### Tuning the electron affinity of Si3Sn (P3m1) by thickness of a hydrogen-capped film with (11-20) faces

At which thickness of a hydrogen-capped film with (11-20) faces does the electron affinity of Si3Sn (P3m1) come to 2.94 eV, within 0.03 eV? Calculations with r2SCAN, run in VASP, are used to settle this. Calculations are limited to a fixed set of settings, namely 4, 6, 8 and 10 Å.

The first run, at 4 Å, gives 2.65 eV. With the starting setting at the edge of what is available and its result below the target, the search can only proceed in one direction. It moves to 6 Å, where the calculation returns 2.96 eV. With this, the target of 2.94 eV is met within the tolerance, and no further runs are needed.